Screening crystals of space group Im-3m that contain boron for a chosen volume per atom

Runs with PBE in VASP are used to find a crystal with a volume per atom of 12.92 Å³, within 0.30 Å³. There are 12 crystals of space group Im-3m that contain boron to choose from, and they are calculated one at a time.

The table below lists the known mean atomic mass of each candidate.

```
candidate  mean atomic mass (u)
AuB6                         37
B3C                          11
PbB4                         50
Pd4B                         87
Zr3TiB4                      46
CaB3F4                       19
PdB4                         30
B5Bi3                        85
LaB6                         29
Ag7B                         96
Ti4B                         40
Zr4B                         75
```

Within crystals of space group Im-3m that contain boron, the volume per atom is mostly larger where the mean atomic mass is higher. This rule from earlier results directs the search.

Candidate 1 is PdB4, with a volume per atom of 10.59 Å³. The value is below the target. The next candidate should have a higher mean atomic mass. Zr3TiB4 has 46 u, and it gives 13.18 Å³. The target of 12.92 Å³ is reached within the tolerance. This crystal is the answer, found after two runs.